At which share of Ir replaced by Pd does the density of Co3Ir2 (R-3m) come to 14.9 g/cm³, within 0.3 g/cm³? Calculations with SevenNet-0 in SevenNet are used to answer this. Runs can be performed at 0, 25, 50, 75 and 100 %, and at no other setting.

A first calculation at 50 % gives 12.5 g/cm³.

Being too low, and with the direction not yet known from one run, the result calls for a second run at 75 %. This gives 11.2 g/cm³.

The linear estimate from the last two runs is about 4 %. The run is made at 0 %, the nearest available setting, and gives 15.0 g/cm³.

The run at 0 % gives 15.0 g/cm³, which meets the target of 14.9 g/cm³. The search took three runs.